### The biaxial strain in the (0001) plane at which Al2AsP (R3m) reaches a set in-plane stress

The task is to find the biaxial strain in the (0001) plane at which the in-plane stress of Al2AsP (R3m) reaches -2.46 GPa, within 0.30 GPa. Calculations with PBE in VASP answer this. Calculations are available only at -1.5, -0.75, +0.75 and +1.5 %.

The starting point is +0.75 %. There the value is 1.23 GPa. A result that is too high calls for a change of setting. The change is chosen because more stretching needs more tensile stress. -1.5 % is taken next. It yields -2.64 GPa. The result matches the target of -2.46 GPa within the tolerance. No further run is needed. An exact value of -2.46 GPa corresponds to about -1.395 %, by interpolation between the runs.